Which of these 13 crystals of space group Pm-3m that contain sulfur has a lattice parameter a of 5.67 Å, within 0.02 Å? We find out by calculating lattice parameter a for one candidate after another with r2SCAN in the unnamed plane-wave code.

We start from the mean atomic mass of each candidate, which is already known:

| candidate | mean atomic mass (u) |
|---|---|
| In4Se3S | 91.0 |
| Zr4Se3S | 79.2 |
| Li8S3O | 14.0 |
| CaSn3S4 | 65.6 |
| Li8SO3 | 11.3 |
| La4Se3S | 103.1 |
| Sn3PbS4 | 86.4 |
| Ca3GeS | 45.0 |
| Yb4SeS3 | 108.4 |
| ZnIn3Se3S | 84.9 |
| Lu3ZrS4 | 93.0 |
| Lu3PbS4 | 107.5 |
| Zn4Se3S | 66.3 |

In crystals of space group Pm-3m that contain sulfur, the trend from earlier results is that the lattice parameter a is mostly larger where the mean atomic mass is higher. We'll let that guide the choice. We begin with Ca3GeS and get a lattice parameter a of 5.23 Å. This is too low. A crystal with a higher mean atomic mass is next. This is In4Se3S, with a mean atomic mass of 91.0 u. It gives 5.82 Å. A straight line through the last two results puts the target at a mean atomic mass of about 79.3 u. The closest remaining candidate is Zr4Se3S, at 79.2 u, and it gives 5.42 Å. Fitting a straight line through the last two results, we'd want a mean atomic mass of roughly 86.6 u. Sn3PbS4 comes closest among the rest at 86.4 u. It gives 5.85 Å. The linear estimate from the last two results says mean atomic mass should be about 83.4 u. We take ZnIn3Se3S, with 84.9 u, the closest left, and get 5.67 Å. This crystal fits, and the search ends after five runs.